Finding the share of As replaced by P that gives GaAs (zinc blende) a chosen mean nearest-neighbour distance

The task: find the share of As replaced by P at which GaAs (zinc blende) has a mean nearest-neighbour distance of 2.446 Å, within 0.010 Å. We calculate with PBE+D3(BJ) in SIESTA. We restrict the search to 0, 25, 50, 75 and 100 %, since these are the only settings at which a run is possible.

The first run, at 25 %, gives 2.425 Å. That is too low, and one run does not show which way to go, so we try 75 %. It gives 2.390 Å.

The value drifts the wrong way, so we switch to the other side with 0 % and obtain 2.474 Å. The search ends without a match. Between the neighbouring settings 0 % and 25 % the result crosses 2.446 Å, yet both miss the tolerance. 25 % gives the nearest value, 2.425 Å, and the crossing lies at about 14 % by linear interpolation.

The table below lists every run described above, in the order in which we made them.

\begin{tabular}{lr}
\hline
share replaced (\%) & mean nearest-neighbour distance (Å) \\
\hline
25 & 2.425 \\
75 & 2.390 \\
0 & 2.474 \\
\hline
\end{tabular}